Target: a maximum zone-centre phonon frequency without LO shift of 679.54 cm⁻¹, within 20.00 cm⁻¹, among 10 crystals of space group Pmmn. Candidates are calculated one at a time with r2SCAN in VASP. Volume per atom from earlier calculations, by candidate:

| candidate | volume per atom (Å³) |
|---|---|
| CaMgO2 | 11.6 |
| NiSi | 11.3 |
| TiTaC2 | 10.7 |
| AlNi | 11.9 |
| RuB2 | 9.0 |
| SnPbTeS | 29.5 |
| MgCdO2 | 11.3 |
| AlAg | 16.3 |
| Ag3Sn | 18.8 |
| AlCu | 13.2 |

The choice relies on earlier results for crystals of space group Pmmn: where the volume per atom is larger, the maximum zone-centre phonon frequency without LO shift is mostly lower. AlCu is calculated first: 355.89 cm⁻¹. That is too low. Next comes a crystal with a smaller volume per atom: RuB2, at 9.0 Å³. It gives 830.80 cm⁻¹. Linear estimate: target at volume per atom ≈ 10.3 Å³. The closest remaining candidate, TiTaC2 at 10.7 Å³, gives 670.05 cm⁻¹. With a target of 679.54 cm⁻¹, this crystal meets the criterion, and no further crystals are needed.